At which biaxial strain in the (001) plane does the band gap of HfTi3O8 (C2/m) reach 1.884 eV, within 0.006 eV? Calculations with PBE in GPAW 26.7.0 are used to answer this question. Within this study, a crystal can be computed at 0, +1.2, +2.4 and +3.6 % only.

An initial run is made at 0 %, and it gives 1.936 eV. Since the first run already used an extreme setting and its result came out too high, there was no choice about the direction of the next step. That step was +2.4 %, with a result of 1.847 eV. Drawing a straight line through the last two points places the target near +1.4 %. The run is made at +1.2 %, the nearest possible setting, and returns 1.882 eV. This meets the target within the tolerance, and three runs were needed in all.